Crystals of three elements: looking for a given shear modulus

Using PBE in VASP 6.6.1, we calculate the shear modulus of candidates from a set of 14 crystals of three elements, one at a time, until one lies within 4.0 GPa of 51.5 GPa. Here are the volumes per atom of the candidates, all from earlier calculations.

| candidate | volume per atom (Å³) |
|---|---|
| Ga2InP3 (P3m1) | 22.7 |
| LuYO3 (P-3m1) | 13.2 |
| Cs2HfCl6 (Fm-3m) | 34.3 |
| Ru2AsP (Pmc2_1) | 14.7 |
| Al2InN3 (Cmc2_1) | 12.2 |
| AlInS3 (R-3) | 20.1 |
| K8SeO3 (Pm-3m) | 26.7 |
| Mg4Te3S (P-4m2) | 31.2 |
| ScGa3N4 (Pm-3m) | 10.4 |
| Al2CoIr (Heusler) | 12.8 |
| Cd2AsI (P3m1) | 36.0 |
| ZrCu2Hg (Heusler) | 16.5 |
| Mn2NiPt (I4/mmm) | 13.9 |
| CsPbCl3 (cubic perovskite) | 37.4 |

Earlier results for crystals of three elements show that those with a larger volume per atom mostly have a lower shear modulus. We use this to guide the choice.

1. For Al2CoIr, the first crystal we try, the result is 92.2 GPa.
2. Since the result is too high, the next candidate should have a larger volume per atom. We take AlInS3 (20.1 Å³) and get 32.7 GPa.
3. A linear estimate from the last two results points to a volume per atom of roughly 17.8 Å³. The closest candidate left is ZrCu2Hg, at 16.5 Å³, which gives 48.1 GPa.

Its value is close enough to 51.5 GPa, which makes it the crystal we wanted. The search took three runs.